At which biaxial strain in the (111) plane does the maximum zone-centre phonon frequency without LO shift of ZrN (rock salt) reach 508 cm⁻¹, within 2 cm⁻¹? Calculations with PBEsol in SIESTA answer this. Runs are possible at -2.4, -1.6, -0.8 and 0 % and at no other setting.

A first run is made at 0 %, and it gives 497 cm⁻¹. Next comes -0.8 %, which gives 509 cm⁻¹. It is chosen because the first run, made at the extreme setting, gave a value that was too low, so only settings on the opposite side are left to try. This meets the target of 508 cm⁻¹ within the tolerance, and the search ends.